Finding a crystal with a specified ionisation energy among films that contain fluorine

This search looks for an ionisation energy of 5.254 eV, within 0.200 eV, among 13 films that contain fluorine. Each candidate is calculated in turn with HSEsol in VASP. Before computing these properties, we relaxed each structure with PBEsol. Known values of the band gap, from earlier calculations, are listed for each candidate in the table.

<table>
<tr><th>candidate</th><th>crystal structure</th><th>film</th><th>band gap (eV)</th></tr>
<tr><td>PbF2(001)</td><td>P2_12_12_1</td><td>16.1 Å</td><td>5.336</td></tr>
<tr><td>Ca2BrF3(010)</td><td>–</td><td>7 Å, Br at the surface</td><td>6.471</td></tr>
<tr><td>SrF2(111)</td><td>fluorite</td><td>16.6 Å</td><td>8.340</td></tr>
<tr><td>MgFeF4(100)</td><td>Cmmm</td><td>10.0 Å</td><td>2.249</td></tr>
<tr><td>Ca2ClF3(010)</td><td>–</td><td>7 Å, Cl at the surface</td><td>7.471</td></tr>
<tr><td>CaF2(010)</td><td>–</td><td>7 Å, F at the surface</td><td>8.434</td></tr>
<tr><td>SnF2(001)</td><td>P2_12_12_1</td><td>12.3 Å</td><td>4.394</td></tr>
<tr><td>SrCdF4(11-20)</td><td>R-3m</td><td>7.9 Å</td><td>6.042</td></tr>
<tr><td>Na4H2ClF(11-20)</td><td>–</td><td>7 Å, F at the surface</td><td>3.683</td></tr>
<tr><td>Ca2HF3(010)</td><td>–</td><td>7 Å, H at the surface</td><td>5.664</td></tr>
<tr><td>NaAgH2F4(010)</td><td>C2/m</td><td>7.0 Å</td><td>4.717</td></tr>
<tr><td>MgZnNF(11-20)</td><td>P-6m2</td><td>5.3 Å</td><td>2.433</td></tr>
<tr><td>Sr2Zn2BiAsF2(100)</td><td>–</td><td>8 Å, Bi at the surface</td><td>0.674</td></tr>
</table>

Among films that contain fluorine, those with a larger band gap mostly have a higher ionisation energy, according to earlier results. The search uses this trend.

SnF2(001) is calculated first. The result is 6.389 eV.

This exceeds the target. The next candidate has a smaller band gap. We choose MgZnNF(11-20), with 2.433 eV, which yields 5.328 eV.

The search is complete after two runs, as this crystal meets the target within the tolerance.